Using PBEsol in VASP, the formation energy of 11 crystals that contain titanium is calculated one candidate at a time until one lies within 0.0900 eV/atom of −2.1591 eV/atom.

Values of the mean nearest-neighbour distance for all candidates were available from earlier calculations and are collected below.

| candidate | mean nearest-neighbour distance (Å) |
|---|---|
| Ti2Zn (I4/mmm) | 2.7763 |
| TiSnO4 (R-3m) | 2.1174 |
| Hf2TiC3 (I4/mmm) | 2.2083 |
| TiRuO3 (R3c) | 1.9662 |
| Ti2SnPbO6 (I4mm) | 1.9686 |
| Ti2MoCN2 (I4/mmm) | 2.1101 |
| Ti3WSi4 (Pmmm) | 2.5567 |
| HfTi3Si4 (Pmmm) | 2.6208 |
| YTi2AgO6 (Pmn2_1) | 1.9809 |
| TiTaNb2C2 (P3m1) | 2.1598 |
| TiCu (Pnma) | 2.5513 |

The choice is guided by earlier results for crystals that contain titanium, in which a larger mean nearest-neighbour distance mostly coincides with a higher formation energy. The first candidate is TiCu, with a formation energy of −0.0411 eV/atom. This lies above the target. With its smaller mean nearest-neighbour distance of 1.9662 Å, TiRuO3 is calculated next and gives −2.1172 eV/atom. This crystal satisfies the tolerance and is the one looked for, and the search concludes after two runs.